Using PBE+U in VASP 6.6.1, we calculate the maximum atomic spin moment of 10 crystals of space group Cmmm one at a time until we find one at 7.0 μB, within 0.2 μB.

Earlier calculations already give the volume per atom for every candidate. These values are collected here.

```
candidate,volume per atom (Å³)
Gd2Fe3Si6,16.1
Ba5V4NiO15,12.9
NaMn5F12,13.6
KEuCo4P4,16.9
Rb4MnFe3F12,15.5
K2Nb5FeO15,13.5
GdMg4Cu,22.6
SrEuZr2O6,14.2
MnFe2O3,10.9
Sr4TaCoO8,13.8
```

For crystals of space group Cmmm, previous results suggest that the volume per atom and the maximum atomic spin moment tend to rise together: a larger volume per atom mostly means a larger maximum atomic spin moment. The search makes use of this. A first run for SrEuZr2O6 yields 6.7 μB. Too low. We therefore moved to a larger volume per atom and took Rb4MnFe3F12, with 15.5 Å³. It yields 4.7 μB. For Rb4MnFe3F12 the value went the wrong way, which shows that the volume per atom alone does not decide the outcome. Since the value is too low, we picked KEuCo4P4, which has a larger volume per atom of 16.9 Å³. The result is 6.7 μB. That is too low, so the next candidate should have a larger volume per atom. We chose GdMg4Cu, whose volume per atom is 22.6 Å³, and it gives 7.0 μB. That matches the target of 7.0 μB within the tolerance, and the search ends after four runs.